# Finding the pressure that gives FePt (P4/mmm) the wanted maximum atomic spin moment

Question: at which pressure does FePt (P4/mmm) reach a maximum atomic spin moment of 2.899 μB, to within 0.007 μB? The answer comes from PBE calculations run in VASP 6.6.1. The available runs cover 0, 5, 10 and 20 GPa, and nothing in between or beyond.

The search begins at 0 GPa, with a result of 2.944 μB.

An extreme setting was tried first. The value there is too high. Only one direction is left open. Setting 5 GPa is run next. It yields 2.903 μB. That is within the tolerance, so the search stops here.